This section determines the strain along [010] under uniaxial stress that brings the uniaxial stress of NiPtSiGe (Pm) to -1.687 GPa, to within 0.200 GPa, using PBEsol as implemented in VASP. Calculations are available only at the settings -1.5, -0.75, +0.75 and +1.5 %.

Starting at +1.5 %, the calculation produces 1.992 GPa. It is established that more stretching needs more tensile stress. Since the value so far is too high, the search moved to +0.75 %, where the calculation gave 0.948 GPa.

A further step in the same direction is needed, as the target was not yet reached. At -0.75 %, the result is -0.826 GPa. A straight line fitted to the previous two runs crosses the target at about -1.48 %. The next calculation uses the closest available setting, -1.5 %, and yields -1.573 GPa. The target is met at -1.5 %, where the calculation gives -1.573 GPa. This took four runs.